Problem: which of 10 crystals of space group P4/mmm that contain carbon has an elastic constant C44 of 74.01 GPa, to within 5.00 GPa? We calculate the elastic constant C44 with MACE-MPA-0 in MACE 0.3.16, one candidate at a time. From earlier calculations we have the following values of formation energy for the candidates.

| candidate | formation energy (eV/atom) |
|---|---|
| ZrVCN | -1.000 |
| TaMoC2 | -0.246 |
| ZrTiC2 | -0.772 |
| ZnCr6GeC2 | 0.030 |
| Mn6AlAuC2 | -0.145 |
| ZrHf2TiC2N2 | -1.401 |
| Cd2AgCCl | 0.290 |
| TaWC2 | -0.199 |
| TaCrC2 | -0.245 |
| NbWSiC | 0.382 |

Among crystals of space group P4/mmm that contain carbon, a higher formation energy has so far mostly gone with a lower elastic constant C44. This guides the choice of the next candidate.

We start with ZnCr6GeC2 and obtain 45.69 GPa. As the value falls short of the target, the next candidate is chosen with a lower formation energy. This is TaMoC2 (-0.246 eV/atom), which yields 147.85 GPa. A linear estimate from the last two points suggests a formation energy near -0.047 eV/atom. The closest remaining candidate is Mn6AlAuC2, at -0.145 eV/atom, which gives 82.17 GPa. At this point the search has to stop. We were aiming for 74.01 GPa, and the rule we followed, together with what the calculations gave, narrows the formation energy to between -0.145 eV/atom and 0.030 eV/atom. No untried candidate sits in that interval. Of all three runs, the one for Mn6AlAuC2 came nearest, at 82.17 GPa.